Tuning the mean nearest-neighbour distance of TiSiO4 (Cmmm) by strain along [100] under uniaxial stress

At what strain along [100] under uniaxial stress does the mean nearest-neighbour distance of TiSiO4 (Cmmm) reach 1.844 Å, within 0.001 Å? Calculations with MACE-MPA-0 in MACE 0.3.16 were used to find out. Calculations are available only at the following settings: 0, +0.8, +1.6 and +2.4 %.

The first run, at 0 %, gives 1.830 Å. The value so far is too low. Since stretching a crystal usually moves its atoms apart, the next setting to try is +1.6 %, which gives 1.840 Å. A straight line through the last two runs reaches the target at about +2.24 %. The nearest available setting is +2.4 %, which gives 1.844 Å. This is within the tolerance of the target, so the search stops here after three runs.